Target: a volume per atom of 27.900 Å³ for Rb2PtS2 (Immm), within 0.100 Å³. To get there, the biaxial strain in the (001) plane is changed and each run is calculated in GPAW 26.7.0 with PBE. Calculations are limited to -3, -1.5, 0, +1.5 and +3 %.

Starting at 0 %, the calculation gives 27.251 Å³.

Stretching a crystal usually gives it more volume. With the value too low, that points to +1.5 % as the next setting. Result: 27.870 Å³. That is within the tolerance of the target, so the search stops here.